# BeTe (zinc blende): solving for the shear strain between [110] and [001] at a wanted band gap

The aim is the shear strain between [110] and [001] at which BeTe (zinc blende) has a band gap of 2.541 eV (tolerance 0.020 eV). Runs were done with DD-RSH-CAM in VASP 6.6.1. Before these calculations, all crystal structures were relaxed with r2SCAN. Only 0, +2.25, +4.5 and +6.75 % can be run, and nothing in between.

At 0 % the result is 2.940 eV.

Too high at the extreme setting means the remaining settings are all on one side. The next run uses +4.5 % and returns 2.701 eV.

A straight line through the last two runs hits the target at about +7.5 %. The nearest available setting is +6.75 %, which gives 2.547 eV.

The target was 2.541 eV, and this result is within the tolerance, which ends the search.

The full list of runs, in order of execution:

| strain (%) | band gap (eV) |
|---|---|
| 0 | 2.940 |
| 4.5 | 2.701 |
| 6.75 | 2.547 |